Effective hole mass among crystals that contain scandium

Which of 9 crystals that contain scandium has an effective hole mass of 1.298 mₑ, within a tolerance of 0.030 mₑ? To answer this, the effective hole mass is computed for each candidate in turn with PW91 in SIESTA 5.4.2. The atomic positions and cell shapes were taken from earlier relaxations carried out with PBE.

Previous calculations have established the minimum direct gap of each candidate, and these values are summarized in the table.

| candidate | structure | minimum direct gap (eV) |
|---|---|---|
| Sc5AlIn2N8 | P3m1 | 1.572 |
| MgSc6HfO12 | C2 | 4.029 |
| NaScHf2O6 | I-42m | 3.107 |
| LaScGaN3 | P3m1 | 0.969 |
| NaScSn2O6 | I-42m | 1.339 |
| Y3Sc2InN6 | P3m1 | 1.036 |
| YScInN3 | Imm2 | 1.506 |
| NaScZr2O6 | I-42m | 3.082 |
| ScAlInN3 | P3m1 | 2.253 |

For crystals that contain scandium, the minimum direct gap and the effective hole mass have been found to rise together in most cases, which informs the selection of the next candidate. The initial candidate, Sc5AlIn2N8, gives a value of 0.952 mₑ. As the result is too low, ScAlInN3 is chosen next, its minimum direct gap of 2.253 eV being larger. It produces 0.692 mₑ. The calculation for ScAlInN3 departs from the target rather than approaching it. This indicates that other factors besides the minimum direct gap play a part. The search goes on. Since the value falls short of the target, the search turns to a crystal with a larger minimum direct gap, namely NaScZr2O6 (3.082 eV). The result is 1.287 mₑ. The value lies within the tolerance of the target, and the crystal sought has been identified after three runs.